Aim: among 12 films with (100) faces that contain sulfur, find one with an electron affinity of 2.070 eV (tolerance 0.100 eV). Each candidate is calculated in turn with r2SCAN, using VASP 6.6.1.

Previously calculated band gap per candidate:

```
candidate       crystal structure    film  band gap (eV)
Pb4Te3S(100)                 C2/m  21.8 Å            1.1
CsAg3S2(100)                 C2/m  14.6 Å            0.8
NaHS(100)                  P2_1/m  11.3 Å            3.7
ThSO(100)                  P4/nmm   7.9 Å            2.6
BaZrS3(100)                  Pnma  14.2 Å            1.5
K2S3(100)                  Cmc2_1   7.2 Å            2.0
Ag2S3(100)                   Fdd2   6.0 Å            1.1
Pb4TeSeS2(100)               C2/m   7.0 Å            0.7
ZrHfS4(100)                 I-4m2   5.1 Å            1.6
BaTeS2(100)               P-42_1m   7.2 Å            1.8
Cd3TeSeS(100)                Imm2   6.5 Å            1.6
SnPbTeS(100)                 Pmmn   8.7 Å            0.7
```

Past results for films with (100) faces that contain sulfur: where the band gap is larger, the electron affinity is mostly smaller. Choosing candidates on that basis.

For Ag2S3(100), taken first, the calculated electron affinity is 4.659 eV. Since the last result is too high, tried NaHS(100) (a larger band gap, 3.7 eV) and got 1.510 eV. Result below target. Next candidate K2S3(100), whose band gap of 2.0 eV is smaller. It gives 2.805 eV. That is above the target. Moved to a larger band gap with ThSO(100), at 2.6 eV. Result: 2.592 eV. Stopping the search here. Judging by the results and the rule behind the search, the wanted band gap should lie between 2.6 eV and 3.7 eV, and there is no untried candidate in that range. Closest so far is ThSO(100) at 2.592 eV, against a target of 2.070 eV.